Our question is this: which share of Se replaced by Te brings the lattice parameter c of SnPbSeS (P4/mmm) to 6.14 Å, to within 0.01 Å? To find out, we run calculations with PET-OMAD-S in UPET 0.3.1. We can only run the calculations at the following settings: 0, 25, 50, 75 and 100 %. Values in between are not available.

The first run, at 25 %, gives 6.01 Å.

Since the value is too low and we do not yet know which way to go, we add a run at 0 %, which gives 5.95 Å.

With a straight line through the two latest results, we expect the target near 79 %. The nearest setting we have is 75 %, and there we get 6.13 Å.

This result is within the tolerance, and we are done after three runs.